Target: an elastic constant C33 of 224.50 GPa, within 10.00 GPa, among 11 crystals that contain hafnium. Each candidate is calculated in turn with PET-OMat-S in UPET.

From earlier calculations, the candidates have the following mean nearest-neighbour distances.

| candidate | structure | mean nearest-neighbour distance (Å) |
|---|---|---|
| Hf4AlN3 | P6_3/mmc | 2.3360 |
| HfTaNb2N4 | P-6m2 | 2.2209 |
| HfNbSiC | R3m | 2.3604 |
| BaHfPCl | R3m | 2.7684 |
| Hf2NiPtGe2 | P-4m2 | 2.5931 |
| HfSi2C3 | I-4m2 | 1.9606 |
| Zr2HfWO8 | P-4m2 | 2.1121 |
| HfAlCu2 | P4mm | 2.6060 |
| Hf2TiVN4 | P4mm | 2.0869 |
| Hf2CrCN2 | P3m1 | 2.1727 |
| HfMo2SiO8 | I-4 | 1.8940 |

The choice is guided by earlier results for crystals that contain hafnium: where the mean nearest-neighbour distance is larger, the elastic constant C33 is mostly lower.

The search begins with BaHfPCl, at 60.69 GPa. To raise the result, HfNbSiC is chosen for its smaller mean nearest-neighbour distance of 2.3604 Å. It gives 242.92 GPa. Too high, so we move to a larger mean nearest-neighbour distance: Hf2NiPtGe2, with 2.5931 Å, gives 228.77 GPa. This lies within tolerance, so this crystal is the one sought.